Among 8 crystals with the rock-salt structure that contain oxygen, I look for one with a band gap of 4.9 eV, within 0.1 eV, calculating one candidate at a time with PBE in FLEUR. For the structures, I rely on relaxations done with r2SCAN before the present calculations. The table below lists the mean atomic mass of each candidate, which is already known.

| candidate | mean atomic mass (u) |
|---|---|
| MgO | 20 |
| CdO | 64 |
| SrO | 52 |
| CoO | 37 |
| PdO | 61 |
| CaO | 28 |
| BaO | 77 |
| MnO | 35 |

Among crystals with the rock-salt structure that contain oxygen, a higher mean atomic mass mostly goes with a smaller band gap, according to earlier results. That guides which candidate I try. SrO goes first, at 3.3 eV. Since the result lies below the target, I pick CoO, whose mean atomic mass is lower at 37 u. It gives 0.0 eV. The value for CoO moves away from the target, which shows that the mean atomic mass is not the whole story. Since the result lies below the target, I pick MgO, whose mean atomic mass is lower at 20 u. It gives 4.9 eV. That is within the tolerance, so this is the crystal the search was for.